We have 11 crystals that contain ruthenium and want the one whose longitudinal speed of sound is 6.8 km/s, within 0.1 km/s. Each candidate gets its own LDA calculation in VASP, one after another. The earlier calculations give us the volume per atom of every candidate, as the table shows:

| candidate | volume per atom (Å³) |
|---|---|
| RuSi (CsCl type) | 12.183 |
| Al2CoRu (P4/mmm) | 12.029 |
| RuGe (CsCl type) | 13.273 |
| FeRuSe4 (P2/m) | 16.692 |
| IrRu (P4/mmm) | 13.524 |
| AlRu (P2_13) | 13.473 |
| NbAlRu2 (P4/mmm) | 14.117 |
| RuGe (P2_13) | 13.856 |
| RuAs2 (Pnnm) | 16.343 |
| TiRu (CsCl type) | 13.824 |
| RuSi (P2_13) | 12.751 |

We lean on earlier results for crystals that contain ruthenium here, which show that those with a larger volume per atom mostly have a lower longitudinal speed of sound. First up is FeRuSe4, which gives 6.0 km/s. We're below the target, so we pick NbAlRu2, whose volume per atom of 14.117 Å³ is smaller. That gives 6.6 km/s. Drawing a straight line through the last two points, the target should sit near a volume per atom of 13.259 Å³. The closest remaining candidate is RuGe (CsCl type), at 13.273 Å³, which gives 5.8 km/s. The result for RuGe (CsCl type) moved away from the target, against the rule of thumb, so the volume per atom isn't the whole story. Still, the search goes on. Since that is too low, RuSi (CsCl type), with a smaller volume per atom of 12.183 Å³, is next. Result: 7.1 km/s. The linear estimate from the last two results is a volume per atom of about 12.435 Å³. Of those left, RuSi (P2_13) is nearest, with 12.751 Å³, and it comes out at 6.8 km/s. So RuSi (P2_13) is our answer, at 6.8 km/s against a target of 6.8 km/s, found in five runs.